The task was to determine at which biaxial strain in the (001) plane GaAlAs2 (Cm) has a minimum direct gap of 0.52 eV to within 0.01 eV. I answered it with LDA runs in CP2K. I took the structures from an earlier relaxation at the r2SCAN level. Only the settings -1, 0, +1 and +2 % are open to me for calculations.

I began with a run at 0 %, which gave 0.77 eV. With the value too high and only one run done, I chose +1 % as a probe. It gave 0.65 eV. The linear estimate from the two latest runs is +2.1 %. Taking the nearest setting, +2 %, I obtained 0.52 eV. The result lies within the tolerance of the target, so no further runs are needed.